# Search over volume per atom for a set pressure of B (bcc)

The task is to find the volume per atom for which the pressure of B (bcc) equals 26 GPa, allowing 2 GPa. Runs are done with LDA in VASP. The available settings are 5.46, 6.144, 6.172, 6.41 and 6.647 Å³. No runs are possible between or beyond them.

Began at 6.172 Å³ and got −9 GPa. The result is too low, and a smaller volume means a higher pressure. Moved to 5.46 Å³ accordingly, which gives 25 GPa. That meets the target of 26 GPa within tolerance. No further runs needed.